This entry searches for the biaxial strain in the (0001) plane at which the mean nearest-neighbour distance of MgCdPI (P3m1) is 2.545 Å, allowing 0.001 Å. LDA calculations in VASP supply the values. The setup allows runs at -1, -0.5, 0, +0.5 and +1 %, with no settings in between or beyond these.

I start at 0 %, which gives 2.541 Å. The value so far is too low. Since stretching a crystal usually moves its atoms apart, the next run moves to +1 %, which gives 2.549 Å. A linear estimate from the last two points puts the target near +0.50 %. I run at +0.5 %, the closest setting, and get 2.545 Å. With this result inside the tolerance, the search is complete after three runs.